# Search among crystals that contain yttrium for a given volume per atom

Using PBEsol in Quantum ESPRESSO, candidates from 11 crystals that contain yttrium are calculated in turn to find a volume per atom of 9.417 Å³, within 0.900 Å³. The mean atomic mass is already known for every candidate and is listed below.

```
candidate	mean atomic mass (u)
Y2Sc3InN6 (Cm)	42.6
Y2Nb2SeSN4 (P-6m2)	53.1
LaYTe3 (P3m1)	122.1
LaY3N4 (Pm-3m)	57.7
LaY3 (Cu3Au type)	101.4
YN (WC type)	51.5
YCuO3 (cubic perovskite)	40.1
Y2Co2S3O3 (P-4m2)	44.0
Y2AsPS8 (I-4m2)	45.0
LaYAl2S6 (R32)	47.4
YB6 (Pm-3m)	22.0
```

Earlier results for crystals that contain yttrium show that those with a higher mean atomic mass mostly have a larger volume per atom. This guides the choice.

The first candidate is Y2Sc3InN6. Its volume per atom comes out as 12.475 Å³. That is too high, so the next candidate should have a lower mean atomic mass: YCuO3, with 40.1 u, which gives 10.420 Å³. The value lies above the target. A lower mean atomic mass is called for, and YB6, at 22.0 u, gives 9.699 Å³. That matches the target of 9.417 Å³ within the tolerance. Search done after three runs.